## Adjusting pressure to reach a target density in ZrRuSi (P-62m)

The aim is to find the pressure at which the density of ZrRuSi (P-62m) reaches 7.94 g/cm³, within 0.02 g/cm³, using PBEsol calculations in Quantum ESPRESSO. The available settings are 0, 3, 6 and 12 GPa, and runs at settings in between are not possible.

The search begins at 6 GPa, which gives 8.05 g/cm³.

So far the result is too high. It is known that pressure raises the density. Following this, the search moves to 3 GPa and obtains 7.95 g/cm³.

This lies within the tolerance, so the search ends here.